We search 11 bismuth-doped crystals that contain tin for one with a substitution energy of 0.98 eV, within 0.10 eV, and calculate each candidate in turn with PBEsol in VASP 6.6.1. The table below lists the distance to the site's neighbours of each candidate from earlier calculations.

| candidate | crystal structure | defect | mean distance to neighbours (Å) |
|---|---|---|---|
| ScAuSn | half-Heusler | Bi-doped, cell of 24 atoms | 2.862 |
| SiGe2Sn | P3m1 | Bi-doped, cell of 36 atoms | 2.712 |
| Sr2ZrSnO6 | I4/m | Bi-doped, cell of 30 atoms | 2.728 |
| ZnAu2SnTe4 | I-42m | Bi-doped, cell of 32 atoms | 2.988 |
| Cd2SnO4 | Pbam | Bi-doped, cell of 28 atoms | 2.207 |
| GeSnO4 | P-42_1m | Bi-doped, cell of 24 atoms | 2.166 |
| SiSn | P3m1 | Bi-doped, cell of 24 atoms | 2.877 |
| SnPbTeS | R3m | Bi-doped, cell of 28 atoms | 3.009 |
| Cu2ZnSnS4 | I-42m | Bi-doped, cell of 32 atoms | 2.624 |
| Si5SnC6 | R3 | Bi-doped, cell of 48 atoms | 2.247 |
| MgZnSnO4 | Imma | Bi-doped, cell of 28 atoms | 2.223 |

Earlier results for bismuth-doped crystals that contain tin show that those with a larger distance to the site's neighbours mostly have a lower substitution energy. We use this to guide the choice. For Bi-doped MgZnSnO4, the first candidate, we get 2.90 eV. The result is too high. Next comes Bi-doped Cu2ZnSnS4, whose distance to the site's neighbours is larger at 2.624 Å, and it yields 1.13 eV. A straight line through the last two results puts the target at a distance to the site's neighbours of about 2.658 Å. Of the crystals left, Bi-doped SiGe2Sn comes nearest, with 2.712 Å. It gives 0.90 eV. The search therefore ends with this crystal as the one we are looking for.